### Tuning the uniaxial stress of Al2PN (P3m1) by strain along [1-100] under uniaxial stress

The question is which strain along [1-100] under uniaxial stress brings the uniaxial stress of Al2PN (P3m1) to 3.48 GPa, within 0.40 GPa. It is answered by PBE calculations carried out with VASP. Runs are available at -2.4, -1.2, +1.2 and +2.4 % and at no intermediate or further settings.

The run at +1.2 % is the first and gives 1.83 GPa. Because more stretching needs more tensile stress, a value that is too low indicates which side to search. The next setting was +2.4 %, and the result was 3.61 GPa. This is sufficiently close to the target of 3.48 GPa, so the search ends after two runs.